The target is a maximum zone-centre vibration frequency of 246.2 cm⁻¹ for V (bcc), within 5.0 cm⁻¹, and the setting to find is the share of V replaced by Ta. The runs used PBEsol in VASP. The available settings for runs are 0, 25, 50, 75 and 100 %, and no others.

At 100 %, the first run gives 168.7 cm⁻¹. With the first run at the limit of the range giving a value that was too low, every remaining setting lies on one side of it. Next in line was 75 %, which gave 205.4 cm⁻¹.

Drawing a straight line through the last two results puts the target near 47 %. I ran the nearest setting, 50 %, and got 232.0 cm⁻¹. From a straight line through the last two points, the target falls at about 37 %. At 25 %, the nearest setting, the result is 248.0 cm⁻¹. That is within the tolerance of the target, so the search ends here.